Here is the question. Which of these 11 crystals that contain strontium has a Debye temperature of 241 K, within 10 K? We calculate the Debye temperature one candidate at a time, with MACE-MPA-0 in MACE 0.3.16.

Earlier calculations already give the volume per atom for each candidate. The table shows them.

| candidate | volume per atom (Å³) |
|---|---|
| BaSrZrTiO6 (Pmm2) | 14.113 |
| SrCdO2 (P4/mmm) | 15.574 |
| SrGaGeH (P3m1) | 19.182 |
| Sr3Ta2SnO9 (P4/mmm) | 13.650 |
| BaSrHfRuO6 (F-43m) | 13.730 |
| BaSrZrRuO6 (Cm) | 14.010 |
| Ba2Sr2Si5Sn3 (Cm) | 28.218 |
| BaSrHfTiO6 (Pmm2) | 13.770 |
| SrRu2PbO6 (Amm2) | 12.674 |
| SrCd2Sb2 (P-3m1) | 31.395 |
| KSrNbPO6 (F-43m) | 11.414 |

Earlier results give us a hint for crystals that contain strontium. Those with a larger volume per atom mostly have a lower Debye temperature. We let this guide the choice. We start with BaSrZrRuO6. The result is 430 K. That is too high. So we want a crystal whose volume per atom is larger. We take Ba2Sr2Si5Sn3, with a volume per atom of 28.218 Å³. It gives 238 K. That is close enough to the target. This crystal is the one, and it took two runs to find.